Here the task is to find, among 14 crystals that contain phosphorus, a crystal with a density of 8.1 g/cm³, within 0.3 g/cm³. The density is calculated in UPET with PET-OMat-S, candidate by candidate.

For all candidates, the mean atomic mass is known beforehand. It is listed below.

```
candidate,structure,mean atomic mass (u)
B6P,R-3m,13.69
TaNb3P4,C2,72.95
Ta4PC3,Pm-3m,98.85
Ca3Ag3As2P,P-6,69.41
Al2In2As3P,Fmm2,67.42
Al4Ga2Sb3As2P,Pm,66.12
Al6AsP2N3,P31m,28.40
Ga2AsP,Pmn2_1,61.34
SrCaZn4P4,C2/m,51.31
MgAuP,P-62m,84.08
MgCdSi2P4,I-4,39.60
MgGeP2,R-3m,39.72
Ta3NbAsP3,Cm,100.45
CaCu2P2,I4/mmm,45.82
```

For crystals that contain phosphorus, previous results indicate that the density is mostly higher where the mean atomic mass is higher. The search uses this to select candidates.

For MgCdSi2P4, the first candidate, the calculated density is 3.1 g/cm³.

The result is too low. The next candidate therefore has a higher mean atomic mass: MgAuP, at 84.08 u, which gives 7.9 g/cm³.

The result agrees with 8.1 g/cm³ within the tolerance, which identifies this crystal as the one sought.